Let's find a crystal among 13 films with (100) faces that contain oxygen whose electron affinity is 3.229 eV, within 0.100 eV. We run the unnamed code with r2SCAN on one candidate at a time. One thing to keep in mind is that the structures were relaxed with PBE before these calculations were done.

Each candidate's band gap is already known from earlier calculations, and the table collects them:

```
candidate	crystal structure	film	band gap (eV)
TiVO4(100)	Pmn2_1	4.4 Å	0.301
In3Cu5O4(100)	P2	4.5 Å	0.523
Al2O3(100)	Pbcn	3.5 Å	3.640
SrCaTi2O6(100)	I-42m	10.9 Å	2.974
SnO2(100)	P4_2/nmc	14.4 Å	0.778
VO2(100)	C2/m	5.7 Å	0.398
SrTiO3(100)	I4/mcm	11.1 Å	2.894
MgZn3Cd2O6(100)	C2	15.2 Å	1.172
TiNbO4(100)	P-42_1m	9.5 Å	0.260
TiWO5(100)	Pmn2_1	9.5 Å	1.519
Sr4As2O(100)	I4/mmm	4.9 Å	0.947
KLaHf2O6(100)	Imm2	11.7 Å	4.212
Sr2ZrHfO6(100)	I4/m	11.6 Å	4.374
```

Earlier results give a useful rule for films with (100) faces that contain oxygen: where the band gap is larger, the electron affinity is mostly smaller. We let this guide the choice.

1. We start with KLaHf2O6(100), and its electron affinity comes out as 1.951 eV.
2. As the result falls short of the target, SrTiO3(100), with a smaller band gap of 2.894 eV, is calculated next and gives 3.582 eV.
3. A straight line through the two latest results crosses the target at a band gap of about 3.179 eV. So we pick SrCaTi2O6(100), with 2.974 eV, and get 3.521 eV.
4. Too high. Al2O3(100), whose band gap is 3.640 eV, is larger in band gap and gives 2.767 eV.

One thing to write down before we move on: this search finished without a hit. The rule we searched by and the numbers so far both point to a band gap between 2.974 eV and 3.640 eV, yet none of the candidates left untried has one in that range. Of everything we ran, SrCaTi2O6(100) came closest, at 3.521 eV.